Adjusting the biaxial strain in the (001) plane to give V6Cu2CO (P4/mmm) a chosen mean nearest-neighbour distance

Here I looked for the biaxial strain in the (001) plane that gives V6Cu2CO (P4/mmm) a mean nearest-neighbour distance of 2.126 Å, allowing a deviation of 0.001 Å. All runs used PBE in VASP. One thing to be aware of is that the setting cannot be varied freely. Runs are possible at -1.5, 0, +1.5 and +3 % and at no other values.

I started at 0 %, which gives 2.122 Å.

The current result is too low, and stretching a crystal usually moves its atoms apart. Putting those two together, the next setting to try was +3 %. It gave 2.131 Å.

Drawing a straight line through the last two results puts the target at roughly +1.3 %. The closest setting I could use is +1.5 %, and it gives 2.126 Å.

Since this is within the tolerance, the search is finished, with three runs in total.